Calculations with UPET, using PET-OMAD-S, are performed candidate by candidate in order to find which of 11 crystals of space group P3m1 has a longitudinal speed of sound of 2.6 km/s, within 0.1 km/s.

Previous calculations provide the mean nearest-neighbour distance for all of the candidates. These values are given below.

```
candidate   mean nearest-neighbour distance (Å)
Ta2NbMoC2                                 2.154
SrGaGeH                                   2.113
ZnCd2SeS2                                 2.442
Bi8Se3S                                   2.987
InAlN2                                    1.980
SiGe                                      2.384
HfTi2TaN4                                 2.148
GeSn2Te2Se                                2.938
HfSiC2                                    1.981
MgSnAs2                                   2.583
ZrHf2MoN4                                 2.235
```

Earlier results for crystals of space group P3m1 show that those with a larger mean nearest-neighbour distance mostly have a lower longitudinal speed of sound, and this guides the choice of candidate.

The first candidate is ZnCd2SeS2, whose longitudinal speed of sound comes out at 4.1 km/s. To lower the result, a candidate with a larger mean nearest-neighbour distance is needed, and GeSn2Te2Se (2.938 Å) is calculated next, giving 3.2 km/s. Being too high, the result points towards a larger mean nearest-neighbour distance. The choice falls on Bi8Se3S (2.987 Å), which gives 2.7 km/s. This is the crystal that was sought, and the search ends after three runs.